### The longitudinal speed of sound across crystals that contain germanium: looking for a given value

Among 11 crystals that contain germanium, one with a longitudinal speed of sound of 2.874 km/s is wanted. Results within 0.100 km/s count as a match. The longitudinal speed of sound comes from MACE-MPA-0 calculations in MACE 0.3.16, done for one candidate after another. The table below shows the known mean atomic mass of each candidate.

<table>
<tr><th>candidate</th><th>structure</th><th>mean atomic mass (u)</th></tr>
<tr><td>HfTa3Si3Ge</td><td>Pm</td><td>109.78</td></tr>
<tr><td>GePb3C2</td><td>P3m1</td><td>119.71</td></tr>
<tr><td>V3Ge2Sn2C3</td><td>P3m1</td><td>57.15</td></tr>
<tr><td>GeTeO4</td><td>Cmmm</td><td>44.04</td></tr>
<tr><td>SiGe2SnO8</td><td>P-1</td><td>35.00</td></tr>
<tr><td>LaNbGe2O8</td><td>I-4m2</td><td>42.09</td></tr>
<tr><td>Co2Ni2SiGe3</td><td>Pm</td><td>60.15</td></tr>
<tr><td>Ru8Si7Ge</td><td>Cm</td><td>67.36</td></tr>
<tr><td>Li4Ge3SnN4O4</td><td>P1</td><td>30.27</td></tr>
<tr><td>HfSi3Ge2N8</td><td>Pm</td><td>37.15</td></tr>
<tr><td>Ge3SnTe2Se2</td><td>C2/m</td><td>93.72</td></tr>
</table>

Earlier results for crystals that contain germanium show a trend. Those with a higher mean atomic mass mostly have a lower longitudinal speed of sound. We use this to guide the choice. The search begins with HfTa3Si3Ge. Its longitudinal speed of sound is 5.068 km/s. This is too high. The next choice is GePb3C2, which has a higher mean atomic mass of 119.71 u. Its result is 2.932 km/s. The result lies within the tolerance. This crystal is the answer, found after two runs.